Screening of crystals of space group Pmmn for a chosen formation energy

Here the question is which of 13 crystals of space group Pmmn reaches a formation energy of -1.428 eV/atom within 0.060 eV/atom, answered by calculating one candidate at a time with PBEsol in VASP.

For each candidate, the known mean atomic mass is given in the following table.

```
candidate,mean atomic mass (u)
CsRbO2,63
Nb2CN,53
Ag2AuSn,133
Ti2CN,30
Al2RuN3,33
Ni3Mo,68
GaInN2,53
Cu3Sn,77
ZnPbS2,84
InAu3,176
HfSnO4,60
Au3Pd3Ir4,168
RuB2,41
```

Since, for crystals of space group Pmmn, a higher mean atomic mass has mostly been found together with a higher formation energy, this trend served as a guide for the choice.

1. The first candidate is Al2RuN3, with a calculated formation energy of -0.705 eV/atom.
2. As the value is above the target, Ti2CN is chosen next for its lower mean atomic mass of 30 u, and it gives -1.470 eV/atom.

This matches -1.428 eV/atom within the tolerance, and the search ends with this crystal.